One of 9 crystals of space group Cmcm is to be identified whose density comes to 5.3 g/cm³, within 0.2 g/cm³. The candidates are calculated in turn with revTPSS in VASP 6.6.1. The candidates are listed below with their mean atomic mass, which is known beforehand.

```
candidate  mean atomic mass (u)
Sn                       118.71
TlI                      165.64
SrSi                      57.85
CaSi                      34.08
Zr3BiN                    99.33
AlSb                      74.37
Si                        28.09
Zr3AlN                    62.93
MoB                       53.38
```

Within crystals of space group Cmcm, those with a higher mean atomic mass have in earlier results mostly shown a higher density. The next candidate is chosen with this in mind. CaSi is calculated first and gives 2.4 g/cm³. The result falls short of the target. The next candidate is therefore AlSb, whose mean atomic mass is higher at 74.37 u. Its result is 5.4 g/cm³. This crystal is therefore the one sought, and the search ends.